HfTi3Si6Ge2 (P2): which pressure gives a volume per atom of 14.83 Å³, to within 0.06 Å³? Calculations with PBE in VASP should answer this. We are restricted to 0, 3, 6 and 12 GPa. Any other setting cannot be run.

Began at 6 GPa and got 14.57 Å³. 3 GPa next, because the value is too low and pressure lowers the volume per atom. Result: 14.87 Å³. Inside the tolerance, so search finished. Total: two runs.